The task is to find which of 12 crystals of space group P3m1 that contain chlorine has an effective hole mass of 1.1 mₑ, within 0.1 mₑ. We shall calculate the effective hole mass with PBE+D3(BJ) in VASP 6.6.1, taking one candidate after another. The table below lists the minimum direct gap of each candidate, taken from earlier calculations.

| candidate | minimum direct gap (eV) |
|---|---|
| Sc2Te2ICl | 1.350 |
| Cd2BrCl3 | 2.861 |
| ZnPbNCl | 1.788 |
| CuSbPCl | 0.811 |
| Sb2Te2ICl | 0.611 |
| Ag4I3Cl | 1.102 |
| Ca2BrCl3 | 5.279 |
| Zn2BrCl3 | 3.213 |
| CuBiAsCl | 0.722 |
| Mg2BrCl3 | 4.607 |
| TiAsCl | 0.870 |
| CaClF | 5.004 |

Earlier results for crystals of space group P3m1 that contain chlorine show that those with a larger minimum direct gap mostly have a larger effective hole mass. We use this to guide our choice.

Our first calculation is for Sc2Te2ICl, and it gives 0.6 mₑ.

That falls short of the target, so we choose a candidate with a larger minimum direct gap, namely Cd2BrCl3 at 2.861 eV. The calculation gives 1.1 mₑ.

This is within the tolerance, so this crystal is the one we were looking for.